# On the pressure required for a prescribed density of Y2TaNbO8 (P2)

This section determines the pressure at which the density of Y2TaNbO8 (P2) equals 6.58 g/cm³ to within 0.02 g/cm³, using PBE calculations in SIESTA 5.4.2. Only the settings 0, 4, 8 and 12 GPa are accessible to the calculations.

The first run, at 0 GPa, gives 6.40 g/cm³.
The current value is too low. It is known that pressure raises the density. The search therefore moves to 8 GPa, which yields 6.73 g/cm³.
Linear estimation from the last two results places the target near 4.4 GPa. The closest setting available is 4 GPa, where the value is 6.58 g/cm³.
Since this is within the tolerance, the search terminates here, having required three runs.